## Finding the strain along [100] under uniaxial stress that gives AlIn2Cu3O6 (C2/m) a chosen band gap

This section determines the strain along [100] under uniaxial stress that brings the band gap of AlIn2Cu3O6 (C2/m) to 0.568 eV within 0.006 eV. The calculations use PBEsol in VASP 6.6.1. The setting must come from the list -1, 0, +1 and +2 %, as these are the only values at which a run is possible.

The first run, at 0 %, gives 0.645 eV. The value exceeds the target, and one point alone gives no direction. We therefore run at +2 % and find 0.564 eV. This meets the target 0.568 eV within the tolerance and ends the search after two runs.